The shear strain between [0001] and [1-100] at which Si6SnC7 (R3m) attains a prescribed band gap

This search seeks the shear strain between [0001] and [1-100] for which the band gap of Si6SnC7 (R3m) equals 0.70 eV within 0.01 eV. All runs are LDA calculations in CP2K 2026.2. The geometries used here come from an earlier relaxation with PBE. Only the settings 0, +2.25, +4.5 and +6.75 % are available for calculation.

Run 1 is at +6.75 % and gives 0.53 eV.

A value that is too low at the end of the range leaves only one direction open. This was the case for the first run. The next run used +4.5 %. The calculation gave 0.59 eV.

From a straight line through the last two results, the target lies at about +0.4 %. The next run is at 0 % and gives 0.70 eV.

The deviation from 0.70 eV is within the tolerance. In total, the search took three runs.

The following table gives every run described above, in the order of execution.

```
strain (%)  band gap (eV)
6.75                 0.53
4.5                  0.59
0                    0.70
```